Which of 11 crystals that contain gallium has a minimum direct gap of 4.46 eV, to within 0.10 eV? To find out, the minimum direct gap is calculated for one candidate at a time with optB88-vdW in Quantum ESPRESSO 7.5. The crystal structures had already been relaxed with PBEsol before these calculations were made. The table below gives the mean atomic mass, already known, for each of the candidates.

```
candidate          mean atomic mass (u)
YGaInN3 (C2/m)                     52.6
Sc3GaO6 (R3)                       30.1
Ga3AlN4 (P-43m)                    36.5
Al3GaO6 (R3)                       24.7
GaAl3As4 (Pmm2)                    56.3
BaHfGa2O6 (I-42m)                  55.1
AlGa2AsP2 (P3m1)                   50.5
YAlGa2N4 (P-42m)                   38.9
GaN (wurtzite)                     41.9
Sc2GaN3 (P-3m1)                    33.6
GaIn3O6 (R3)                       51.0
```

Previous results for crystals that contain gallium suggest a useful rule: where the mean atomic mass is higher, the minimum direct gap is mostly smaller. The search makes use of this.

Beginning with YAlGa2N4, we obtain a minimum direct gap of 2.26 eV. Since the value is below the target, a crystal with a lower mean atomic mass comes next. Al3GaO6, whose mean atomic mass is 24.7 u, yields 5.03 eV. A linear estimate from the two latest results places the target at about 27.6 u in mean atomic mass. Sc3GaO6, at 30.1 u, is the closest remaining candidate, giving 4.46 eV. This is the crystal being sought, so the search ends here.